# Nb3Si (Pm-3n): choice of pressure for a target volume per atom

PBE calculations in Quantum ESPRESSO are used to find the pressure that gives Nb3Si (Pm-3n) a volume per atom of 16.67 Å³. A result within 0.03 Å³ counts as a match. Runs are available only at 0, 2, 4, 6 and 8 GPa.

The search starts at 2 GPa. The result there is 16.50 Å³. The last result was too low. The choice of the next setting follows from the fact that pressure lowers the volume per atom. That setting is 0 GPa. It yields 16.68 Å³. This is within the tolerance of the target. The search ends. The setting for exactly 16.67 Å³ is about 0.11 GPa, by interpolation between runs.